**Identifying one of the crystals of space group R3m that contain iodine with a specified Debye temperature**

Of 9 crystals of space group R3m that contain iodine, the one whose Debye temperature equals 111.97 K to within 5.00 K is to be identified. Calculations are done singly, with PET-OMat-S using UPET. The mean atomic mass of each candidate, known beforehand, is given in the table below.

```
candidate  mean atomic mass (u)
Mg2AsI                       63
NiAgAsI                      92
NaTiIN                       53
LiAuI2                      114
AgAuI2                      140
BaZrPI                       97
CrCuAsI                      79
SrZrPI                       84
NaBiPI                       97
```

For crystals of space group R3m that contain iodine, previous results indicate that the Debye temperature is mostly lower when the mean atomic mass is higher. This is used to order the candidates. The search began with Mg2AsI. Its Debye temperature came out as 163.91 K. As the value is too high, the search moved to a higher mean atomic mass, choosing SrZrPI (84 u). The calculation gave 230.07 K. The rule of thumb did not hold for SrZrPI, whose result lies further from the target. The mean atomic mass alone is not decisive, so the search proceeds. As the value is too high, the search moved to a higher mean atomic mass, choosing LiAuI2 (114 u). The calculation gave 109.43 K. The result matches the target of 111.97 K, so this is the crystal that was looked for. The search took three runs.